At which strain along [001] under uniaxial stress does the minimum direct gap of GaIn2N3 (Cm) reach 0.401 eV, to within 0.008 eV? Calculations with r2SCAN+D4 in the unnamed code can answer that. Before these calculations, the crystal structures had been relaxed with PBE. Here the choice is restricted: a run can be set up at -2.4, -1.2, 0, +1.2 and +2.4 %, but nowhere else.

The first run, at -2.4 %, gives 0.427 eV.

With the first run at a limit of the range and its value too high, the remaining candidates all lie on one side. Trying -1.2 % next gives 0.401 eV.

With that, the target of 0.401 eV is met within the tolerance after two runs.